This memo covers a search through 15 crystals that contain nitrogen for a band gap of 0.5 eV, with a tolerance of 0.1 eV. I run vdW-DF2 calculations in SIESTA on one candidate at a time. The geometries come from an earlier relaxation with PBEsol.

Known values of the mean atomic mass for all candidates:

| candidate | structure | mean atomic mass (u) |
|---|---|---|
| AlIn3SbN3 | Pm | 66.90 |
| NaLi2AgH8N4 | C2 | 13.05 |
| AlInSn4N2 | P-6m2 | 80.58 |
| Sn3N4 | I-43d | 58.88 |
| ZrVN2 | R-3m | 42.55 |
| ZrHfTiN3 | P3m1 | 59.93 |
| YTlGe2N4 | I-4 | 61.82 |
| GaInN2 | Cm | 53.14 |
| Si3Pb3N8 | P-6 | 58.42 |
| TlGe2AsN4 | I-4 | 60.07 |
| Ge3Sn3N8 | R3 | 49.01 |
| ZrTiN2 | R-3m | 41.78 |
| Zr3Si3N8 | P-6 | 33.57 |
| AlGaInN3 | P3m1 | 42.26 |
| ZrHfN2 | R-3m | 74.43 |

Earlier results for crystals that contain nitrogen show that those with a higher mean atomic mass mostly have a smaller band gap. This relation guides the choice among the candidates.

1. Starting with AlGaInN3, I obtain a band gap of 1.1 eV.
2. The value lies above the target, which points to a higher mean atomic mass. The next candidate is GaInN2, with 53.14 u, and it yields 0.6 eV.

That is within tolerance of the target, so this is the crystal the search was for.